At what pressure does the volume per atom of BiSbTe3 (P3m1) come to 31.68 Å³, within 0.06 Å³? Calculations with PBEsol+D3 in SIESTA 5.4.2 will settle this. We should keep in mind that runs can only be made at the following settings: 0, 0.5, 1 and 2 GPa.

The first run, at 0 GPa, gives 32.31 Å³.

The value so far is too high. Since pressure lowers the volume per atom, the next setting should lie on the side this indicates, and so we take 0.5 GPa, which gives 31.98 Å³.

The straight line through the two most recent results crosses the target close to 0.95 GPa. So we run at 1 GPa, the nearest setting, and get 31.71 Å³.

The result is close enough to the target of 31.68 Å³, and no further runs are needed.

It helps to have the runs side by side, so here they are in the order in which they were performed.

| pressure (GPa) | volume per atom (Å³) |
|---|---|
| 0 | 32.31 |
| 0.5 | 31.98 |
| 1 | 31.71 |